### Finding the biaxial strain in the (10-10) plane at which Li2ICl (R-3m) reaches a given minimum direct gap

To find the biaxial strain in the (10-10) plane that gives Li2ICl (R-3m) a minimum direct gap of 5.650 eV within 0.020 eV, I ran TASK calculations in GPAW 26.7.0. The structures used here were relaxed beforehand with LDA. The available settings for runs are -3.6, -2.4, -1.2 and 0 %, and no others.

I started at -1.2 %, which gives 5.775 eV.

The value lies above the target. To learn which way to go, a second run was made at -2.4 %, giving 5.663 eV. This lies within the tolerance of the target, which ends the search.